We want to find the pressure at which PbBiSbTe4 (I-4m2) has a volume per atom of 34.0 Å³, give or take 0.2 Å³. To do so, we run calculations with PET-OMat-S in UPET 0.3.1. The calculations can only be carried out at a fixed set of settings, namely 0, 1, 2, 3 and 4 GPa.

The search opens at 0 GPa, with a result of 36.5 Å³.

With the current result too high, physics offers a clear hint: pressure lowers the volume per atom. Following that hint, the search moves to 1 GPa, which gives 35.6 Å³.

A linear estimate from the last two runs puts the target near 2.8 GPa. The nearest setting we can use is 3 GPa, and it yields 34.0 Å³.

That result lies within the tolerance, and the search ends here, after three runs.